Fe2Ni5Ir (I4/mmm): reaching a target lattice parameter a by varying the pressure

At which pressure does the lattice parameter a of Fe2Ni5Ir (I4/mmm) reach 5.00 Å, within 0.01 Å? We answer this with calculations using PBE in VASP. The runs are limited to 0, 4, 8 and 16 GPa.

At 0 GPa, the first run gives 5.08 Å. Our value is too high. It is known that pressure usually shortens the lattice parameters. This points to 8 GPa as the next setting. With 8 GPa, the value is 5.02 Å.

The result moved toward the target and stopped short. The next setting is 16 GPa, further on. It yields 4.96 Å. The search ends without a match. The results for 8 GPa and 16 GPa lie on either side of 5.00 Å. Both miss the tolerance. We report 8 GPa, with 5.02 Å, as the closest. Between the two results, a straight line reaches 5.00 Å at about 10.7 GPa.